**A worked search: mean nearest-neighbour distance across crystals that contain lanthanum**

Which crystal should we pick? The candidates are 11 crystals that contain lanthanum. The goal is a mean nearest-neighbour distance of 2.86 Å, within 0.04 Å. We compute the mean nearest-neighbour distance of each candidate separately, with PBE in VASP.

To guide the choice, we use the mean atomic mass. It is known for all candidates, as listed below.

| candidate | structure | mean atomic mass (u) |
|---|---|---|
| La2Al4Ni3Ag3 | Amm2 | 73.79 |
| KLaO2 | R-3m | 52.50 |
| LaGa2BiO6 | R32 | 58.33 |
| LaCeTa2Se2 | P4mm | 133.15 |
| LaB5P | P4mm | 31.99 |
| LaYRe4Si2C2 | Amm2 | 105.28 |
| LaTaSe4 | Cmc2_1 | 105.96 |
| La2YAlO6 | P-6m2 | 48.97 |
| RbLaIrO4 | I4mm | 68.66 |
| LaIn3B4O12 | R32 | 35.93 |
| LaGa3B4O12 | R32 | 29.17 |

Among crystals that contain lanthanum, a higher mean atomic mass mostly goes with a larger mean nearest-neighbour distance. This guides our choice.

We begin with RbLaIrO4. Its calculated mean nearest-neighbour distance is 2.16 Å.

To bring the value up, the next candidate has a higher mean atomic mass: LaTaSe4 (105.96 u). The result is 2.61 Å.

Draw a straight line through the last two results. It puts the target at a mean atomic mass of about 126.68 u. Of the candidates left, LaCeTa2Se2 comes nearest, at 133.15 u. It gives 2.88 Å.

This crystal meets the target, 2.86 Å, and we stop after three runs.